# Mg2ZnO3 (I4/mmm): adjusting biaxial strain in the (001) plane to reach a prescribed minimum direct gap

At what biaxial strain in the (001) plane does Mg2ZnO3 (I4/mmm) attain a minimum direct gap of 3.20 eV, to within 0.01 eV? Calculations with PBE in Quantum ESPRESSO are used to answer this. Calculations are available only at the following settings: -0.75, 0, +0.75 and +1.5 %.

A first calculation is made at 0 % and returns 3.15 eV. This is below the target, and a single run does not show in which direction to move. A second run is therefore made at +1.5 %, giving 3.04 eV. Drawing a straight line through the two most recent points, one expects the target at roughly -0.68 %. The run at -0.75 %, the nearest available setting, gives 3.20 eV. This value satisfies the tolerance, and the search therefore ends.